Our target is a volume per atom of 14.992 Å³, with a tolerance of 0.500 Å³, somewhere among 13 crystals of space group I-42d. We calculate the candidates one by one with PBE in VASP 6.6.1.

We already have the mean atomic mass for all candidates, as listed here.

\begin{tabular}{lr}
\hline
candidate & mean atomic mass (u) \\
\hline
LiGaTe2 & 83 \\
KLiF2 & 21 \\
Sc2CdS4 & 47 \\
TlCuSe2 & 106 \\
NbCr3Rh2C & 67 \\
AlCuSe2 & 62 \\
CdSnP2 & 73 \\
GeSiC2 & 31 \\
InCuSe2 & 84 \\
ScInN2 & 47 \\
GaCuSe2 & 73 \\
AlAgS2 & 50 \\
LaY3Al8 & 52 \\
\hline
\end{tabular}

The search is guided by a trend seen in earlier results for crystals of space group I-42d. Those with a higher mean atomic mass mostly also have a larger volume per atom.

1. We start with GaCuSe2, which gives 22.703 Å³.
2. Since the value is too high, we pick ScInN2, whose mean atomic mass is lower at 47 u. The calculation gives 15.345 Å³.

Its result is within the tolerance, so the search stops here with this crystal as the answer.